We want the share of S replaced by Se at which Zn2CdHgS4 (Pm) has a lattice parameter a of 7.1984 Å. A deviation of up to 0.0200 Å is acceptable. The calculations use MACE-MPA-0+D3(BJ) in MACE 0.3.16. The allowed settings are 0, 25, 50, 75 and 100 %, and no others.

The first run is at 25 %. It gives 6.9376 Å. That is too low. A single point does not show the trend. A run at 75 % gives 7.0984 Å.

The value moved toward the target without reaching it. So we go further, to 100 %. The result is 7.1994 Å. The value matches the target within the tolerance. The search is complete after three runs. A finer estimate by interpolation puts exactly 7.1984 Å at about 99.8 %.